We search 9 crystals that contain oxygen for a minimum direct gap of 5.4 eV within 0.1 eV, calculating each candidate separately with r2SCAN+D3(BJ) in VASP. Before these calculations, we relax all crystal structures with PBEsol. We already know the mean atomic mass of every candidate, as the following table shows.

```
candidate           mean atomic mass (u)
SrCaSn2O6 (P4/mmm)                 46.11
KMg2BO3F2 (R32)                    20.50
SrCaO2 (P4/mmm)                    39.92
Mg2SiGeO6 (R3)                     24.53
GaInO3 (P6_3/mmc)                  46.51
RbLiH2O2 (Pm)                      21.07
SiGeO4 (P2_1)                      27.45
CdSnO3 (R32)                       55.82
Ge2CO6 (C222)                      28.14
```

For crystals that contain oxygen, earlier results link a higher mean atomic mass to a smaller minimum direct gap in most cases, and the choice of the next candidate follows this trend.

The first candidate is GaInO3, with a minimum direct gap of 2.4 eV. Since the value is too low, we move to a lower mean atomic mass and calculate KMg2BO3F2 (20.50 u), which yields 5.4 eV. That matches the target of 5.4 eV within the tolerance, and the search ends after two runs.